### Finding the biaxial strain in the (001) plane at which HfSnTe2Se2 (Pm) reaches a target density

For HfSnTe2Se2 (Pm), we look for the biaxial strain in the (001) plane that gives a density of 6.705 g/cm³ within 0.010 g/cm³. Each run is a calculation with rev-vdW-DF2 in VASP. Calculations can be carried out only at the following settings: -3, -2, -1 and 0 %.

A first calculation is made at -2 %. The result is 6.876 g/cm³. Because the current value is too high and stretching a crystal usually lowers its density, the setting is moved accordingly. The run at -1 % gives 6.790 g/cm³.

The last two runs suggest, by a linear estimate, a setting of about 0.0 %. The closest one available is 0 %, and it yields 6.710 g/cm³. Since this is within the tolerance, the search is complete.

The table below lists all runs described above, in the order in which they were carried out.

\begin{tabular}{lr}
\hline
strain (\%) & density (g/cm³) \\
\hline
-2 & 6.876 \\
-1 & 6.790 \\
0 & 6.710 \\
\hline
\end{tabular}